### The biaxial strain in the (110) plane at which BaTe (rock salt) reaches a chosen Poisson's ratio

The target is a Poisson's ratio of 0.273 for BaTe (rock salt), with a tolerance of 0.001, and the setting to be varied is the biaxial strain in the (110) plane. The calculations are done with PBEsol in Quantum ESPRESSO 7.5. For this question, the available settings are -2, -1, 0, +1 and +2 %. Runs at any setting in between cannot be made.

The first calculation, at 0 %, gives 0.266. The result so far is too low, but with only one point the direction of change is not yet known. A second run at -2 % gives 0.279. A linear estimate from the last two points puts the target at roughly -1.1 %. The next run is therefore made at -1 %, the nearest available setting, and gives 0.273. With this result the target of 0.273 is met within the tolerance, and the search ends.